Finding the share of In replaced by Ga that gives In2O3 (Pbcn) a chosen band gap

Our goal: tune the share of In replaced by Ga until the band gap of In2O3 (Pbcn) comes to 1.4 eV, to within 0.1 eV. Each run is a PBE calculation done in Quantum ESPRESSO 7.5. The settings we can run are 0, 37.5, 50, 75 and 100 %, and those are the only ones available to us.

Starting at 100 %, we get 2.1 eV. Since the first run sat at one end of the range and its value was already too high, there is only one direction left to go. So we move to 75 %, which gives 1.6 eV. That step went the right way but not far enough, so we go on to 50 %. It gives 1.4 eV. This is close enough to 1.4 eV, and we can stop after three runs.